The minimum optical phonon frequency of TaAl3 (I4/mmm) as a function of biaxial strain in the (001) plane

We want to find the biaxial strain in the (001) plane at which the minimum optical phonon frequency of TaAl3 (I4/mmm) comes to 164 cm⁻¹, to within 1 cm⁻¹, and use MACE-MPA-0 calculations in MACE for this purpose. Runs exist for -1, 0, +1 and +2 % and for no other settings, so the question has to be answered on this grid.

Our first run is at 0 %. It gives 176 cm⁻¹.

Too high, then. To learn which way to go, a second run is made at +2 %, and it gives 164 cm⁻¹. This is within the tolerance of the target, so the search ends here.